This search covers 15 crystals of space group R3. We seek a shear modulus of 81 GPa within 4 GPa. Each candidate is calculated in turn with PET-OMat-S in UPET.

Known values of volume per atom from earlier calculations:

| candidate | volume per atom (Å³) |
|---|---|
| TiFe2PbO6 | 11.9 |
| Mg2NbAlS6 | 20.5 |
| CrRu3Si4 | 13.1 |
| Al4Co3Ni | 12.2 |
| Al5GaN6 | 10.8 |
| Co3Ni3Pd | 11.5 |
| Co6NiPdSi8 | 11.3 |
| Nb3V3CoRh | 15.0 |
| Al2RuBiO6 | 10.8 |
| Ag6MoSiO8 | 15.9 |
| ScAl5N6 | 11.2 |
| Zr3Nb3SnSb | 20.6 |
| In6Ni2CuAg3Au3 | 19.8 |
| TaWMoP3 | 15.0 |
| Pd4Te7S | 24.2 |

The choice follows a trend from earlier results for crystals of space group R3: where the volume per atom is larger, the shear modulus is mostly lower. For Zr3Nb3SnSb, the first candidate, the shear modulus is 27 GPa. Below the target, the search moves to a smaller volume per atom and takes Nb3V3CoRh (15.0 Å³). This gives 82 GPa. This is the crystal sought. In total, two runs were made.